For a set of 11 crystals that contain aluminium, a candidate with a minimum direct gap of 3.35 eV, within 0.08 eV, was sought. The calculations were performed with FLEUR MaX-R8.1 and WC, one candidate at a time. The crystal structures had been relaxed beforehand with LDA.

Values of the mean atomic mass, available for all candidates beforehand, are collected below.

| candidate | structure | mean atomic mass (u) |
|---|---|---|
| AlGa5N6 | P3m1 | 38.3 |
| GaAlN2 | P-4m2 | 31.2 |
| Al4AsP3 | Pmm2 | 34.5 |
| AlCuO2 | P6_3/mmc | 30.6 |
| ScAl3N4 | P-43m | 22.7 |
| TaMnAlCo | F-43m | 80.5 |
| GaAl3N4 | P-43m | 25.8 |
| Al2CS | P3m1 | 24.5 |
| AlCdS2Cl | P2/m | 47.8 |
| InAlN2 | R-3m | 42.5 |
| Al3BN4 | P-43m | 18.5 |

For crystals that contain aluminium, earlier results indicate that the minimum direct gap is mostly smaller when the mean atomic mass is higher. This relation was applied in selecting the candidates.

The search was started with AlCdS2Cl, giving 1.65 eV. This result is too low, so a crystal with a lower mean atomic mass was chosen next: ScAl3N4, whose mean atomic mass is 22.7 u. It gave 3.69 eV. Fitting a straight line to the last two results pointed to a mean atomic mass of about 26.9 u. Next was GaAl3N4, with 25.8 u, the nearest available. Result: 3.37 eV. This crystal matches the target of 3.35 eV within the tolerance and was accordingly taken as the result of the search.